We want to know at which share of C replaced by B the density of states near the Fermi level of WMoC2 (Pmm2) reaches 0.188 states/eV per atom, within 0.008 states/eV per atom. We answer this with PBEsol calculations in GPAW 26.7.0. Runs are available at 0, 6.25, 12.5 and 25 % and at no other settings.

A first calculation at 25 % returns 0.353 states/eV per atom.
With the first run at a limit of the range and its value too high, the remaining choices all lie on one side. The run at 6.25 % yields 0.241 states/eV per atom.
The last step went the right way but not far enough, so the next run is at 0 %, further on. It gives 0.192 states/eV per atom.
This is within the tolerance, so the search is complete.